This record asks which of 14 crystals that contain arsenic has a density of 5.404 g/cm³, to within 0.100 g/cm³. The density is calculated for one candidate at a time with PBEsol in the unnamed plane-wave code.

For reference, the mean atomic mass of every candidate is given below.

| candidate | structure | mean atomic mass (u) |
|---|---|---|
| Al2InAs2P | P3m1 | 58 |
| Ga4In3As7 | R3m | 82 |
| AlInBAs3 | Imm2 | 63 |
| CaSiAs2 | I-42d | 55 |
| AlGa3AsN3 | P3m1 | 44 |
| CaAsCN | R3m | 35 |
| LiWAsO6 | Imma | 40 |
| AgGeAs | P4_2/mmc | 85 |
| AlIn3As3P | Pm | 78 |
| Al5InAsN5 | P3m1 | 33 |
| HfMoAs2 | Imm2 | 106 |
| AlGaIn2As4 | Cm | 78 |
| Mg2Si2AsP3 | C2 | 34 |
| Ba2Ag2AsP | P-6m2 | 99 |

Among crystals that contain arsenic, a higher mean atomic mass has mostly gone with a higher density in earlier results. The search used this as a guide.

The first candidate is Al5InAsN5, with a density of 4.268 g/cm³. The value is below the target, so AlGa3AsN3 is chosen for its higher mean atomic mass of 44 u. Its result is 5.390 g/cm³. The search ends with this crystal, whose result is within the tolerance.